**Biaxial strain in the (001) plane needed for a given in-plane stress of In3AsP2 (Pmm2)**

For In3AsP2 (Pmm2), the biaxial strain in the (001) plane is adjusted until the in-plane stress comes to -1.4 GPa, within 0.1 GPa. The in-plane stress is calculated with GFN1-xTB in tblite. Runs are available only at -2, -1, +1 and +2 %.

The search starts at -1 %. The result is -0.7 GPa.

The last result was too high. The next setting was chosen on the side indicated by a known effect. That effect is that more stretching needs more tensile stress. With -2 %, the value is -1.4 GPa. No further runs are needed. The tolerance is met.